## Finding the share of Se replaced by S that gives CdCu2SnSe4 (I-42m) a set mean nearest-neighbour distance

Target: a mean nearest-neighbour distance of 2.387 Å for CdCu2SnSe4 (I-42m), within 0.004 Å. Calculations with r2SCAN in the unnamed plane-wave code search over share of Se replaced by S. The search is limited to runs at 0, 25, 50, 75 and 100 %.

The first run, at 100 %, gives 2.356 Å. The first run sat at the edge of the settings and fell short. Only one side is left to try. 75 % comes next and yields 2.368 Å.

On a straight line through the last two points, the target lies at about 35 %. A run at the nearest setting, 25 %, gives 2.396 Å. A straight line through the last two runs reaches the target at about 41 %. The nearest available setting, 50 %, gives 2.387 Å. That is close enough to 2.387 Å, within tolerance, so no further run is made.

Table of runs, in order of execution:

| share replaced (%) | mean nearest-neighbour distance (Å) |
|---|---|
| 100 | 2.356 |
| 75 | 2.368 |
| 25 | 2.396 |
| 50 | 2.387 |